Band gap of SrTiO3 (cubic perovskite) as a function of strain along [111] under uniaxial stress

For SrTiO3 (cubic perovskite), the strain along [111] under uniaxial stress is adjusted until the calculated band gap lies within 0.004 eV of 2.209 eV. All runs use r2SCAN in VASP. Structures: relaxed with PBEsol prior to these calculations. Calculations are available only at the following settings: 0, +0.8, +1.6 and +2.4 %.

The search begins at 0 %, where the value obtained is 2.263 eV. An extreme setting was used first and gave a value above the target. The search is thus confined to the settings on the opposite side, of which +1.6 % is taken next. It yields 2.207 eV. The result lies within the tolerance, so the search ends here.